### Screening crystals that contain nitrogen by band gap: a guide for beginners

In this example we have 15 crystals that contain nitrogen and want to find one whose band gap is 3.402 eV, within 0.100 eV. The band gap is calculated for one candidate at a time, using PBE0@PBE in GPAW 26.7.0. The geometry of each crystal was taken from a previous relaxation, which used PBEsol as its method. For each candidate the mean atomic mass is known in advance, as the following table shows.

| candidate | structure | mean atomic mass (u) |
|---|---|---|
| NbNO | C2/m | 41 |
| SiGeSnN4 | Cm | 39 |
| YIn2N3 | Immm | 60 |
| MgPbN2 | R-3m | 65 |
| Y2AsN | P3m1 | 67 |
| Al2InBN4 | P-42m | 29 |
| AlGaIn3N5 | Cm | 51 |
| YGa3N4 | P3m1 | 44 |
| YAlN2 | R-3m | 36 |
| Al2InN3 | P-3m1 | 35 |
| Hf3Ge3N8 | Pm | 62 |
| Al2BN3 | P-3m1 | 18 |
| MgZrN2 | R-3m | 36 |
| AlGaInN3 | P3m1 | 42 |
| AlGaB2N4 | Cm | 22 |

A helpful pattern comes from earlier results for crystals that contain nitrogen: when the mean atomic mass is higher, the band gap is mostly smaller. We use this to decide where to look.

For Y2AsN, the first candidate, the result is 2.540 eV.

This is too low, so we next try a crystal with a lower mean atomic mass: YIn2N3, whose mean atomic mass is 60 u. It gives 1.985 eV.

The result for YIn2N3 has moved away from the target, against our rule of thumb, which shows that the mean atomic mass is not all that matters. We continue the search from here. To bring the value up toward the target, we pick a crystal with a lower mean atomic mass, namely AlGaInN3 with 42 u. It yields 3.343 eV.

That is close enough to 3.402 eV, which makes this crystal the one we wanted. We needed three runs to find it.